**Finding the pressure that gives Mg2SiGeN4 (Pc) the wanted lattice parameter c**

The aim was to find the pressure at which Mg2SiGeN4 (Pc) has a lattice parameter c of 8.275 Å, to within 0.007 Å, using SevenNet-0 calculations in SevenNet. The available runs are restricted to 0, 2.5, 5 and 10 GPa, and intermediate settings were not computed.

Starting at 0 GPa, we obtain 8.315 Å. So far the result is too high. Because pressure usually shortens the lattice parameters, the search continued with 2.5 GPa and obtained 8.275 Å. This is within the tolerance, which ends the search after two runs.